Among 16 crystals that contain selenium, we look for one with a maximum zone-centre phonon frequency without LO shift of 188.4 cm⁻¹ ± 9.0 cm⁻¹. Candidates are calculated one by one with PBE+D4 in CP2K 2026.2.

The table lists the mean nearest-neighbour distance of each candidate, taken from earlier calculations.

```json
[
  {"candidate": "BiSbSe3", "structure": "R3m", "mean nearest-neighbour distance (Å)": 2.88},
  {"candidate": "As2Te2Se", "structure": "R-3m", "mean nearest-neighbour distance (Å)": 2.81},
  {"candidate": "InSe", "structure": "P6_3/mmc", "mean nearest-neighbour distance (Å)": 2.67},
  {"candidate": "Cd2SeS", "structure": "P3m1", "mean nearest-neighbour distance (Å)": 2.57},
  {"candidate": "GaInTeSe", "structure": "R3m", "mean nearest-neighbour distance (Å)": 2.65},
  {"candidate": "Bi4Te2Se3S", "structure": "C2/m", "mean nearest-neighbour distance (Å)": 2.94},
  {"candidate": "InAgSe2", "structure": "I-42d", "mean nearest-neighbour distance (Å)": 2.63},
  {"candidate": "In2SeS", "structure": "P-6m2", "mean nearest-neighbour distance (Å)": 2.60},
  {"candidate": "Bi2Sb2Te3Se3", "structure": "Pm", "mean nearest-neighbour distance (Å)": 2.94},
  {"candidate": "Al4TeSe2S", "structure": "P3m1", "mean nearest-neighbour distance (Å)": 2.47},
  {"candidate": "Li4SeS", "structure": "R-3m", "mean nearest-neighbour distance (Å)": 2.49},
  {"candidate": "GaSe", "structure": "P-6m2", "mean nearest-neighbour distance (Å)": 2.46},
  {"candidate": "AgSe3", "structure": "P4/mmm", "mean nearest-neighbour distance (Å)": 2.62},
  {"candidate": "InSbSe3", "structure": "R3m", "mean nearest-neighbour distance (Å)": 2.78},
  {"candidate": "AlAgSe2", "structure": "I-42d", "mean nearest-neighbour distance (Å)": 2.46},
  {"candidate": "As2Te2Se", "structure": "R3m", "mean nearest-neighbour distance (Å)": 2.78}
]
```

Earlier results for crystals that contain selenium show that those with a larger mean nearest-neighbour distance mostly have a lower maximum zone-centre phonon frequency without LO shift. This guides the choice.

For AgSe3, the first candidate, the calculated maximum zone-centre phonon frequency without LO shift is 211.1 cm⁻¹. The last result is above the target, so InSe follows, whose mean nearest-neighbour distance of 2.67 Å is larger. It yields 226.4 cm⁻¹. The rule of thumb fails for InSe, whose result is further from the target. Since the mean nearest-neighbour distance does not tell the whole story, the search continues. To bring the value down, the next choice has a larger mean nearest-neighbour distance: InSbSe3, with 2.78 Å, giving 207.3 cm⁻¹. A straight line through the two latest results reaches the target at a mean nearest-neighbour distance near 2.89 Å. BiSbSe3 has the closest mean nearest-neighbour distance of the remaining crystals, 2.88 Å, and yields 195.7 cm⁻¹. That matches the target of 188.4 cm⁻¹, and the search among the crystals stops here.